Choosing the strain along [001] under uniaxial stress for a target density in CoIrSi2 (P2_1)

Our goal here: a density of 10.32 g/cm³ for CoIrSi2 (P2_1), within 0.01 g/cm³, by choosing the right strain along [001] under uniaxial stress. All runs are done with PBE in VASP. The available settings are -2.4, -1.2, 0, +1.2 and +2.4 %. Nothing in between can be computed.

The first setting is 0 %, which gives 10.36 g/cm³. The result so far is too high. Since stretching a crystal usually lowers its density, the next run uses +1.2 %, which gives 10.32 g/cm³. The result lies within the tolerance, which completes the search.